Calculations with PBEsol in SIESTA are used to determine the pressure at which the lattice parameter a of Sr2HfNbO6 (P4/mmm) equals 4.03 Å, within 0.01 Å. Calculations can be carried out at the following settings only: 0, 3, 6 and 9 GPa.

At 0 GPa, the calculation yields 4.06 Å. The next setting is fixed by the observation that pressure usually shortens the lattice parameters. As the present value is too high, the run is made at 3 GPa. It gives 4.03 Å. The result agrees with the target within the tolerance, so the search is stopped after two runs.